This section determines the biaxial strain in the (001) plane that brings the strain normal to the plane of Ta5Si3 (I4/mcm) to 0.6 %, to within 0.1 %, using PBEsol as implemented in VASP 6.6.1. Calculations are available only at the settings -1.6, -0.8, +0.8 and +1.6 %.

Starting at +0.8 %, the calculation produces -0.6 %. The value so far is too low. Since a crystal that is stretched in a plane usually gets thinner across it, the next run used -0.8 %, which gave 0.6 %. That result is within the tolerance, and the search is complete after two runs.